In4As3P (Pm): adjusting share of In replaced by Al to reach a set lattice parameter b

At what share of In replaced by Al does In4As3P (Pm) have a lattice parameter b of 4.28 Å, within 0.02 Å? MACE-MPA-0 runs in MACE 0.3.16 are used to find out. Runs are possible only at 0, 25, 50, 75 and 100 %.

The first run, at 25 %, gives 4.25 Å. The value falls short of the target. To find the direction, a second run is made at 50 %. Result: 4.14 Å. That moved away from the target. On the other side, at 0 %, the value is 4.33 Å. With 0 % and 25 % adjacent and the target of 4.28 Å between their results, the search can go no further. Each misses the tolerance. The closer one is 25 %, giving 4.25 Å. A line through both results meets the target at about 16 %.